A longitudinal speed of sound of 4.3 km/s, to within 0.1 km/s, is sought among 11 crystals of space group P2_1 that contain germanium. Each candidate in turn is calculated with PET-OMat-S in UPET.

The mean atomic mass of each candidate is already known and is listed below.

| candidate | mean atomic mass (u) |
|---|---|
| FePtSiGe | 87.91 |
| CoIrGe2 | 99.10 |
| Pd4Si3Ge | 72.82 |
| Pt4Si3Ge | 117.15 |
| Mn2SiGe | 52.65 |
| Fe2SiGe | 53.10 |
| PdPtSiGe | 100.55 |
| Pt2SiGe | 122.72 |
| SiGe | 50.36 |
| NiRuGe2 | 76.26 |
| FePdSiGe | 65.75 |

Among crystals of space group P2_1 that contain germanium, a higher mean atomic mass has mostly gone with a lower longitudinal speed of sound in earlier results, and the choice of candidates is guided by this.

The first candidate is Pd4Si3Ge, with a longitudinal speed of sound of 5.0 km/s. The result is above the target, which points to a crystal with a higher mean atomic mass. FePtSiGe, whose mean atomic mass is 87.91 u, gives 4.3 km/s. The crystal sought has therefore been found, after two runs.